We searched 9 crystals that contain strontium for a formation energy of -2.15 eV/atom within 0.05 eV/atom, running MACE-MPA-0 in MACE on one candidate at a time. Values of mean nearest-neighbour distance for all candidates were already available from earlier calculations:

<table>
<tr><th>candidate</th><th>mean nearest-neighbour distance (Å)</th></tr>
<tr><td>Ba2SrPb3O9 (Cmmm)</td><td>2.3243</td></tr>
<tr><td>SrCaTe2 (R-3m)</td><td>3.2545</td></tr>
<tr><td>SrCa2Te3 (C2/m)</td><td>3.2213</td></tr>
<tr><td>Sr2SnPbO6 (C2/m)</td><td>2.1853</td></tr>
<tr><td>Sr3SiO (Imma)</td><td>2.6672</td></tr>
<tr><td>SrTiSnPbS6 (F-43m)</td><td>2.6146</td></tr>
<tr><td>SrSc2PbO6 (P4/mmm)</td><td>2.2304</td></tr>
<tr><td>Ba2SrHf3O9 (P-3m1)</td><td>2.2608</td></tr>
<tr><td>SrLa3As3S (P-6m2)</td><td>2.9250</td></tr>
</table>

Among crystals that contain strontium, earlier results had shown that the formation energy was mostly higher where the mean nearest-neighbour distance was larger. We used this to pick candidates.

We started with SrTiSnPbS6, which gave -0.76 eV/atom.

This was too high, so the next candidate had a smaller mean nearest-neighbour distance: Sr2SnPbO6, at 2.1853 Å. It gave -2.12 eV/atom.

Sr2SnPbO6 met the target with -2.12 eV/atom, after two runs.